### Strain along [1-100] under uniaxial stress and the minimum direct gap of AlIn2As3 (P3m1)

HSE03 calculations in VASP locate the strain along [1-100] under uniaxial stress that gives AlIn2As3 (P3m1) a minimum direct gap of 0.819 eV, within 0.006 eV. Before these runs, PBEsol relaxes each crystal structure. The available runs cover -3, -2, -1 and 0 % and no settings in between.

The search begins at -1 %, which gives 0.863 eV. With the value too high and only one run done, we test 0 % to find the direction. It returns 0.898 eV. The linear estimate from the last two runs puts the target near -2.3 %. We run the closest setting, -2 %, and get 0.822 eV. This lies within the tolerance around the target of 0.819 eV, so the search stops after three runs.